## A search over the volume per atom for a given pressure of Ba (Pm-3m)

Using revPBE in the unnamed plane-wave code, we searched for the volume per atom at which the pressure of Ba (Pm-3m) equalled 0.6 GPa within 0.1 GPa. Runs could be carried out only at 58.205, 60.851, 66.142, 71.434 and 74.079 Å³, so the search was restricted to these settings.

We began at 74.079 Å³ and obtained −0.6 GPa. Given a value that was too low, and given that a smaller volume means a higher pressure, the search moved to 66.142 Å³. The calculation returned 0.0 GPa. Treating the last two results as lying on a straight line gave an estimate of about 58.2 Å³, so the next run was made at 58.205 Å³, yielding 1.0 GPa. Drawing a straight line through the last two results, we estimated the target at about 61.4 Å³. We ran at 60.851 Å³, the nearest available setting, and obtained 0.6 GPa. This fell within the tolerance, so the search was complete after four runs.